This section records a search for the biaxial strain in the (001) plane at which the strain normal to the plane of In3As2P (Pmm2) equals 2.3 % to within 0.2 %. All runs used PBEsol in the unnamed plane-wave code. The answer has to come from runs at -2, -1, +1 and +2 %, as I cannot run at any other setting.

My first run was at -1 %, and the result is 1.1 %.

So far the value is too low. Since a crystal that is stretched in a plane usually gets thinner across it, I moved to -2 %, which gives 2.2 %.

With this result the search is finished, after two runs in total.